The task is to identify which of 14 crystals that contain tungsten has a formation energy within 0.1000 eV/atom of -2.2360 eV/atom, calculating the formation energy with r2SCAN in GPAW 26.7.0 for one candidate at a time. For each candidate, the mean nearest-neighbour distance is known from earlier calculations:

| candidate | mean nearest-neighbour distance (Å) |
|---|---|
| Ti3Cu5IrW (Amm2) | 2.579 |
| W3MoSi8 (P2/m) | 2.590 |
| W7Mo (P-4m2) | 2.600 |
| WO3 (ReO3 type) | 1.897 |
| W2Si3Ge (Aem2) | 2.598 |
| TaCo6W (P-6m2) | 2.466 |
| W3MoSi7Ge (Amm2) | 2.593 |
| NbW (R-3m) | 2.804 |
| ZrHfW2Mo2 (Imm2) | 2.834 |
| TiVW2O8 (Cmm2) | 1.921 |
| Cr3W2N5 (P-6m2) | 2.081 |
| Ta3Nb3W2 (Pmmm) | 2.820 |
| TaW2Mo (Ama2) | 2.626 |
| TaW3Si8 (P2/m) | 2.622 |

For crystals that contain tungsten, earlier results indicate that the formation energy is mostly higher where the mean nearest-neighbour distance is larger. The choice of candidates follows this trend. The search begins with TaW2Mo, which gives 0.1051 eV/atom. That is too high, so a crystal with a smaller mean nearest-neighbour distance comes next: WO3, with a mean nearest-neighbour distance of 1.897 Å. It gives -2.2775 eV/atom. The target of -2.2360 eV/atom is reached with WO3, at -2.2775 eV/atom, after two runs.